Among 12 crystals that contain bismuth, we seek a crystal whose minimum direct gap equals 3.199 eV to within 0.100 eV. Candidates are calculated one after the other with PBE, using SIESTA 5.4.2. Values of the formation energy are available for every candidate from prior calculations. They are given in the table.

```
candidate   structure  formation energy (eV/atom)
NaBiSe2          R-3m                     -0.7927
SrPbBi4O8        Amm2                     -1.3808
Y2NbBiO7         Imma                     -2.7823
LuAl2BiO6      P4/mmm                     -2.6787
Na2Bi2SO3        Imm2                     -1.1364
ScAlInBiO6         R3                     -2.1912
BiSeI            Pnma                     -0.5298
YBiH2O4            Pm                     -1.9055
LiHf2BiO6        C2/m                     -2.5813
LaGaBi2O6          R3                     -1.8271
K4ZnBiAs          R3m                     -0.4305
Bi4PClO4         C2/m                     -0.8906
```

Earlier results for crystals that contain bismuth show that those with a higher formation energy mostly have a smaller minimum direct gap. This guides the choice of the next candidate.

The first candidate is NaBiSe2, whose minimum direct gap comes out as 1.361 eV. The value lies below the target. Choosing a lower formation energy, the next candidate is LiHf2BiO6 at -2.5813 eV/atom, giving 3.195 eV. This is the crystal that was looked for, and the search stops here.